Screening point defects in crystals that contain arsenic for a chosen change in volume per atom

Among 16 point defects in crystals that contain arsenic, one with a change in volume per atom of -3.5 %, within 0.2 %, is sought. Candidates are calculated one at a time with PET-OMat-S+D3(BJ) in UPET 0.3.1. Earlier calculations give the distance to the site's neighbours of each candidate:

```
candidate,crystal structure,defect,mean distance to neighbours (Å)
GaIn4AsP4,R3m,"Ge-doped, cell of 30 atoms",2.5817
Al2Ga2SbAs3,C2,"P-doped, cell of 32 atoms",2.3816
Al2Ga3InAs6,P3m1,"Cd-doped, cell of 48 atoms",2.5872
Ga5InAs6,P3m1,"Ge-doped, cell of 48 atoms",2.5048
Al5SbAs2P2,Imm2,"Si-doped, cell of 30 atoms",2.4091
AlGa4As5,I-4,"Pb-doped, cell of 40 atoms",2.7069
Al2Ga3In3As8,P3m1,"Si-doped, cell of 48 atoms",2.4261
AlGa5As3P3,Cm,"Ge-doped, cell of 36 atoms",2.3900
In5As2P3,Imm2,10% Zn,2.4347
Al2Ga2InAs5,R3m,25% Sn,2.7071
CaZn2As2,P-3m1,"Mg-doped, cell of 30 atoms",2.5867
Al5In2As4P3,R3m,"Te-doped, cell of 42 atoms",2.7107
AlGa2Sb2As,Cmc2_1,25% Te,2.7453
Al2AsP,R3m,"Mg-doped, +0.5% biaxial strain in the (0001) plane, cell of 28 atoms",2.5330
KHgAs,P6_3/mmc,25% Sn,2.7792
GaAs,wurtzite,5.56% C,2.0410
```

For point defects in crystals that contain arsenic, earlier results link a larger distance to the site's neighbours to a larger change in volume per atom in most cases, which guides the choice of candidate.

First comes Mg-doped CaZn2As2, which gives 0.9 %. This is more than the target, which points toward a smaller distance to the site's neighbours. GaAs with 5.56% C, with 2.0410 Å, gives -3.5 %. Being close enough to -3.5 %, this crystal ends the search.